Among 13 lead-doped crystals, I looked for one with a change in volume per atom of 2.386 %, within 0.100 %, calculating one at a time with PBE in VASP. The table below collects the distance to the site's neighbours of the candidates from earlier calculations.

```
candidate   crystal structure                      defect  mean distance to neighbours (Å)
Al4As3P                 P-43m  Pb-doped, cell of 32 atoms                             2.77
FePt2MoSn2                R3m  Pb-doped, cell of 24 atoms                             3.00
GaAlSb2                 P-4m2  Pb-doped, cell of 32 atoms                             2.97
VInB2O6                   R-3  Pb-doped, cell of 40 atoms                             2.44
KZrCuS3                  Cmcm  Pb-doped, cell of 36 atoms                             2.68
Al3Ga3AsP5                 P1  Pb-doped, cell of 36 atoms                             2.70
Ta3Ga2                 P4/mbm  Pb-doped, cell of 30 atoms                             2.81
GaIn3As2P2                 Cm  Pb-doped, cell of 32 atoms                             2.74
InGaZnO4                  R3m  Pb-doped, cell of 28 atoms                             2.19
TaNbWP3                  P3m1  Pb-doped, cell of 24 atoms                             2.72
CaAl2Si2                P-3m1  Pb-doped, cell of 30 atoms                             2.73
PtIrMo6                  Pm-3  Pb-doped, cell of 32 atoms                             2.87
AuSb2                    Pa-3  Pb-doped, cell of 24 atoms                             2.93
```

Among lead-doped crystals, a larger distance to the site's neighbours has mostly gone with a smaller change in volume per atom in earlier results. That steered which candidate I picked next.

I started with Pb-doped PtIrMo6, which gave 1.322 %. Since the result was too low, I moved to a crystal with a smaller distance to the site's neighbours, Pb-doped CaAl2Si2 (2.73 Å), and got 2.363 %. This one fits, and the search ended after two runs.